Question: what biaxial strain in the (0001) plane gives ZnBeS2 (P3m1) a strain normal to the plane of -0.7 %, within 0.1 %? Runs at several settings with PBE in VASP answer it. Only the following settings can be run: -3, -1.5, +1.5 and +3 %.

Starting at +3 %, the value comes out as -1.3 %.

So far the result is too low. From physics we know that a crystal that is stretched in a plane usually gets thinner across it. Following that, the next run is at +1.5 %, which gives -0.7 %. That is close enough to the target -0.7 %, and the search ends after two runs.